I went looking among 11 crystals of space group R3 that contain oxygen for one with a shear modulus of 61 GPa (tolerance 2 GPa), running UPET 0.3.1 with PET-OMat-S on one candidate after another. I already had the mean nearest-neighbour distance of every candidate from previous calculations, listed below.

```
candidate	mean nearest-neighbour distance (Å)
CoNi2TeO6	1.99
YFeBi2O6	2.14
Mg2TiGeO6	1.92
MgCdGePbO6	2.01
Sc2FeRuO6	2.04
Li2TiWO6	1.92
Li2ZrWO6	1.97
InCo3O6	1.93
TiIn3O6	2.08
Li2IrMoO6	1.95
Li2HfWO6	1.97
```

From what we already know about crystals of space group R3 that contain oxygen, a lower shear modulus usually comes with a larger mean nearest-neighbour distance. That guided the next pick. For TiIn3O6, my first calculation, I got 54 GPa. As the last result was too low, the search moved to a smaller mean nearest-neighbour distance and took Sc2FeRuO6 (2.04 Å), giving 57 GPa. Following a straight line through the last two results, the target lies at a mean nearest-neighbour distance of about 1.99 Å. The nearest crystal left is CoNi2TeO6 (1.99 Å), and its result was 71 GPa. The last two points, on a straight line, suggest a mean nearest-neighbour distance of about 2.03 Å. Among those left, MgCdGePbO6 is nearest with 2.01 Å. It came out at 62 GPa. So this one fits, and I did not need to look further.